The task was to set the biaxial strain in the (001) plane so that SiSn3C4 (P-43m) had a mean nearest-neighbour distance of 2.0221 Å, within 0.0006 Å. Calculations with PBEsol in GPAW answered it. Runs were possible only at -0.5, 0, +0.5 and +1 %.

The search began at −0.5 %, which gave 2.0147 Å. So far the result was too low. It is known that stretching a crystal usually moves its atoms apart. That pointed to +0.5 % as the next setting. The run gave 2.0222 Å. This was within the tolerance. The search stopped. An interpolation between the runs placed exactly 2.0221 Å at about +0.487 %.